## Search over biaxial strain in the (0001) plane for a prescribed minimum direct gap in AcN (wurtzite)

The aim is to find the biaxial strain in the (0001) plane at which the minimum direct gap of AcN (wurtzite) equals 0.960 eV to within 0.008 eV. Calculations were performed with r2SCAN in VASP. Within this data set, the setting takes the values -0.75, 0, +0.75 and +1.5 % only.

The search starts at 0 %, with a result of 1.009 eV. Since the result exceeds the target and one run does not indicate the direction, a second calculation was made at +1.5 %. It yields 0.905 eV. The last two results, connected by a straight line, meet the target at about +0.71 %. At +0.75 %, the closest available setting, the result is 0.956 eV. The deviation from the target of 0.960 eV is within the tolerance, and the search ends after three runs.

The complete set of runs, in the order performed, is given in the following table.

| strain (%) | minimum direct gap (eV) |
|---|---|
| 0 | 1.009 |
| 1.5 | 0.905 |
| 0.75 | 0.956 |